Our question concerns SrCa2F6 (I4/mmm): for which biaxial strain in the (001) plane is its volume per atom equal to 14.601 Å³, within a tolerance of 0.040 Å³? We answer it by calculation, using UPET with PET-MAD-S 1.6. In the present case, a calculation can be run at -2, -1, 0, +1 and +2 % only.

A first calculation is made at 0 %. The result is 14.390 Å³.

The current value is too low. From physics we expect the following: stretching a crystal usually gives it more volume. Following this, we continue with +2 % and obtain 14.797 Å³.

Assuming a straight line through the two most recent points, we expect the target at about +1.0 %. The run at +1 %, the nearest available setting, gives 14.594 Å³.

The result meets the target of 14.601 Å³ within the tolerance, and no further runs are needed.